Our target is a band gap of 2.3 eV, within 0.1 eV, among 9 crystals that contain aluminium. The band gap is calculated one crystal at a time with PBEsol in Quantum ESPRESSO 7.5.

From earlier calculations we already know the mean nearest-neighbour distance of each candidate:

| candidate | structure | mean nearest-neighbour distance (Å) |
|---|---|---|
| Al3Ni4Pt | Im-3m | 2.501 |
| ZrHfAlPt | F-43m | 2.835 |
| TaAl2W3Mo2 | C2 | 2.556 |
| Al5SbAs4 | I-4m2 | 2.488 |
| Li2AlPd | F-43m | 2.613 |
| TaNbAl6 | C2/m | 2.702 |
| Al3InSb4 | P-4m2 | 2.687 |
| AlGaO3 | Pmn2_1 | 1.743 |
| AlGaCu2O4 | P-31m | 1.873 |

We can use a trend from earlier results. For crystals that contain aluminium, the band gap is mostly smaller where the mean nearest-neighbour distance is larger.

1. The first candidate is TaNbAl6, and its band gap comes out as 0.0 eV.
2. Below the target, so we choose AlGaO3, whose mean nearest-neighbour distance of 1.743 Å is smaller, and obtain 2.5 eV.
3. Going by a straight line through the last two points, a mean nearest-neighbour distance of about 1.820 Å should hit the target. The nearest candidate left is AlGaCu2O4 (1.873 Å), giving 1.5 eV.

Let's close this search. Our rule and the runs so far tell us the right crystal should sit between 1.743 Å and 1.873 Å in mean nearest-neighbour distance. There is no remaining candidate in that interval. Of everything we computed, AlGaO3 came closest, with 2.5 eV.